We look for a mean nearest-neighbour distance of 2.83 Å, within 0.04 Å, among 9 crystals that contain tin. The candidates are calculated one after the other with PET-OMat-S, run in UPET 0.3.1.

We start from what is known. The following table lists the mean atomic mass of each candidate.

| candidate | mean atomic mass (u) |
|---|---|
| CuSn3 (P6_3/mmc) | 104.9 |
| AuSn (P4/mmm) | 157.8 |
| ZnCuSn2O6 (Cm) | 46.2 |
| Cu2AgSn (Ama2) | 88.4 |
| MgSnAs2 (R3m) | 73.2 |
| Nb3Co3Si2GeSn (Pm) | 70.3 |
| HfSnO4 (P2_1/c) | 60.2 |
| Na2In3SnPb2 (Pmmm) | 115.4 |
| SnO2 (I4/mmm) | 50.2 |

Earlier results for crystals that contain tin show that those with a higher mean atomic mass mostly have a larger mean nearest-neighbour distance. We use this to guide the choice.

We begin with SnO2. Its mean nearest-neighbour distance comes out as 1.93 Å. The result falls short of the target. So we look for a higher mean atomic mass and take Na2In3SnPb2, with 115.4 u. Its result is 3.35 Å. A straight line through the last two results puts the target at a mean atomic mass of about 91.5 u. Of the crystals left, Cu2AgSn comes nearest, with 88.4 u. It gives 2.68 Å. Following the straight line through the last two results leads to a mean atomic mass near 94.4 u. The best match left is CuSn3, at 104.9 u. Its value is 2.77 Å. Let us take stock. The results so far, combined with the rule that guided our choices, say that the crystal we seek should have a mean atomic mass between 104.9 u and 115.4 u. Checking the list of untried candidates, we find none in this range. The search therefore ends without a find. For comparison, the closest value seen across four runs was 2.77 Å, for CuSn3.